The question addressed here is which of 13 crystals of three elements has a refractive index of 2.069, within 0.050. The refractive index is calculated with PBE in VASP for one candidate at a time.

As a starting point, the table below collects the minimum direct gap of each candidate, as obtained in earlier calculations.

| candidate | minimum direct gap (eV) |
|---|---|
| Rb2ZrF6 (P-3m1) | 6.9 |
| Mg3ZnSe4 (P-43m) | 2.1 |
| NbAg3S4 (P-43m) | 2.0 |
| Al4AsP3 (P-4m2) | 1.5 |
| Ti3GeO8 (P-4m2) | 2.3 |
| Mg3BeO4 (Cm) | 3.7 |
| Mg6TeSe5 (P3m1) | 1.6 |
| Sc2AlN3 (Immm) | 1.6 |
| ZnCO3 (R-3c) | 4.5 |
| NaYbTe2 (R-3m) | 2.3 |
| ZnSiCl6 (R-3) | 2.2 |
| Al3InN4 (C2/m) | 2.9 |
| LuTaO4 (I-4m2) | 3.0 |

Earlier results for crystals of three elements show that those with a larger minimum direct gap mostly have a lower refractive index, and this trend guides the choice of candidates.

The search opens with NaYbTe2, for which the refractive index comes to 2.708.

The result is too high, so a candidate with a larger minimum direct gap is needed, and ZnCO3, at 4.5 eV, gives 1.848.

Drawing a straight line through the two most recent results places the target near a minimum direct gap of 3.9 eV, so Mg3BeO4, the closest of those left at 3.7 eV, is calculated next and yields 1.747.

Contrary to what the rule of thumb suggests, the value for Mg3BeO4 lies further from the target, and the minimum direct gap clearly does not account for everything. The search proceeds nonetheless. With the value too low, the next choice is Al3InN4, which has a smaller minimum direct gap of 2.9 eV and gives 2.486.

A linear estimate based on the last two results suggests a minimum direct gap of about 3.4 eV. Of the remaining crystals, LuTaO4 (3.0 eV) lies nearest to this, and its result is 2.099.

This time the result, 2.099 for LuTaO4, meets the target, and five runs were needed in all.